Among 11 films with (110) faces, we look for one with an electron affinity of 4.204 eV, within 0.090 eV. We calculate candidates one by one with r2SCAN in VASP 6.6.1. All structures here are relaxed beforehand with PBEsol. Previous calculations supply the band gap for all candidates, which the table shows.

| candidate | crystal structure | film | band gap (eV) |
|---|---|---|---|
| ScAlN2(110) | P4/mmm | 12.9 Å | 1.6 |
| SiO2(110) | – | 12 Å, O at the surface | 4.7 |
| MgCdS2(110) | P4/mmm | 15.9 Å | 0.8 |
| ZrSiO4(110) | F-43m | 5.8 Å | 1.6 |
| SnO2(110) | rutile | 6.8 Å | 1.6 |
| Li3Al3Br2F10(110) | – | 9 Å, Br at the surface | 5.3 |
| AlAs(110) | – | 8 Å, As at the surface | 1.4 |
| Si3SeO5(110) | – | 11 Å, Se at the surface | 3.0 |
| PbCl2(110) | fluorite | 12.2 Å | 3.7 |
| GaAs(110) | zinc blende | 6.0 Å | 0.4 |
| MgCdTe2(110) | I-42d | 9.1 Å | 2.5 |

Earlier results for films with (110) faces show that those with a larger band gap mostly have a smaller electron affinity. We use this to guide the choice.

We begin the search with ScAlN2(110) and obtain 2.143 eV. The result falls short, so we pick GaAs(110), whose band gap is smaller at 0.4 eV. We obtain 4.772 eV. The last two results, on a straight line, place the target at a band gap near 0.7 eV. MgCdS2(110) lies closest with 0.8 eV and gives 4.223 eV. This crystal meets the requirement, and we end the search.